We want to know the pressure at which Si5Ge3 (Cm) has a volume per atom of 20.67 Å³, to within 0.09 Å³. The runs below were done with SevenNet-l3i5 in SevenNet. Results can be looked up for the settings 0, 2, 4, 6 and 8 GPa, but not for any intermediate setting.

A first calculation at 0 GPa yields 21.60 Å³.

At this point the result is too high. It is known that pressure lowers the volume per atom. The search therefore continues with 4 GPa, and the value becomes 20.63 Å³. This meets the target within the tolerance. In total the search took two runs.